### Which of the crystals of two elements has the wanted minimum direct gap?

Using LDA in FLEUR, we search 14 crystals of two elements for one with a minimum direct gap of 1.65 eV, allowing a deviation of 0.20 eV. Candidates are calculated one at a time. For the structure relaxation, HSE06 was used, which is not the method behind the values shown here. For every candidate, the mean atomic mass is already known. It is given in the following table.

```
candidate    structure  mean atomic mass (u)
Nb2O5             C2/m                  38.0
BeTe       zinc blende                  68.3
In2O3             R-3c                  55.5
SiSn            P6_3mc                  73.4
Li2O              Pnma                  10.0
HfO2          P4_2/nmc                  70.2
BeO           P4_2/mnm                  12.5
GeO2            rutile                  34.9
SnS               Cmcm                  75.4
HgTe            P3_221                 164.1
SiC             P6_3mc                  20.0
CdTe          wurtzite                 120.0
SiC               P3m1                  20.0
WO3             P6/mmm                  58.0
```

Earlier results for crystals of two elements show that those with a higher mean atomic mass mostly have a smaller minimum direct gap. We use this to guide the choice of the next candidate.

For SnS, the first candidate, the calculated minimum direct gap is 0.69 eV. Since the result is below the target, we look for a lower mean atomic mass. In2O3, at 55.5 u, gives 1.16 eV. From a linear estimate, a mean atomic mass of about 34.8 u should hit the target. Of the remaining crystals, GeO2 is closest at 34.9 u, and its result is 1.78 eV. This result meets the tolerance, so this crystal is the one we wanted.